Exercise: at which biaxial strain in the (0001) plane does the volume per atom of MgSiO3 (R-3) reach 8.953 Å³, within 0.030 Å³? Calculations with r2SCAN in the unnamed plane-wave code answer this. The search is restricted to -1.5, 0, +1.5 and +3 %, since no other settings can be run.

We begin at +3 % and obtain 9.181 Å³. Because stretching a crystal usually gives it more volume, a result that is too high calls for 0 % next. It gives 8.761 Å³. Drawing a straight line through the last two points puts the target near +1.4 %. We run the nearest setting, +1.5 %, and get 8.970 Å³. This is within the tolerance, and the search stops here, after three runs.